A search was made among 11 crystals that contain nitrogen for a minimum direct gap of 4.68 eV, within 0.10 eV, with each candidate calculated in turn using mTASK in VASP. Structural relaxation had been carried out separately, with r2SCAN, prior to these calculations.

Values of the mean atomic mass, already known for every candidate, are given in the table below.

```
candidate	structure	mean atomic mass (u)
Si5SnN8	Pm	26.5
HgSn2C3N6	C2/m	46.5
Sc2GaIn2N5	R3m	45.9
CaMg2BiN	P4/mmm	62.3
LuAl2CNO	R-3m	45.2
YAl2CNO	R-3m	30.8
ZnMoN2	P6_3/mmc	47.3
MgMoN2	P6_3/mmc	37.1
Zr3N4	I-43d	47.1
CaMg2SbN	P4/mmm	44.9
AlN	wurtzite	20.5
```

In earlier results for crystals that contain nitrogen, crystals whose mean atomic mass was higher mostly had a smaller minimum direct gap. Candidates were chosen with this in mind.

Starting with YAl2CNO, the calculation gave 1.87 eV.

The value lay below the target, so the search moved to a lower mean atomic mass. For AlN, with 20.5 u, the calculation gave 6.13 eV.

A linear estimate based on the last two results gave a mean atomic mass of about 24.0 u. The candidate Si5SnN8, with 26.5 u, was closest and resulted in 4.69 eV.

This crystal satisfied the requirement of 4.68 eV, and the search closed after three runs.